The aim was to find the share of Pb replaced by Si that brings the volume per atom of YAgPb (P-62m) to 24.6 Å³, within 0.2 Å³. The calculations used PET-MAD-S 1.6 in UPET. Calculations are available only at 0, 33.3, 66.7 and 100 %.

The initial run at 100 % resulted in 20.1 Å³. Starting at the limit of the range, the first run gave too low a value. The remaining settings all lie on one side of it. Of these, 66.7 % comes next. Its run gives 21.5 Å³. The last change moved toward the target but fell short. A run further on, at 33.3 %, gave 23.0 Å³. The last step went the right way but not far enough, so the next run was at 0 %, further on. It gave 24.6 Å³. This lies within the tolerance of the target value. No further runs are needed.